Question: at what thickness of a film with (001) faces does the band gap of MgO (rock salt) reach 4.00 eV, within 0.02 eV? I answered this with PBE+D3 calculations in SIESTA 5.4.2. Only 4.2, 8.4, 12.6 and 16.8 Å can be run, and nothing in between.

I began at 12.6 Å and got 3.96 eV. Below the target, and one run cannot tell which way to move. At 16.8 Å: 4.00 eV. The target was 4.00 eV, and this result is within the tolerance, which ends the search.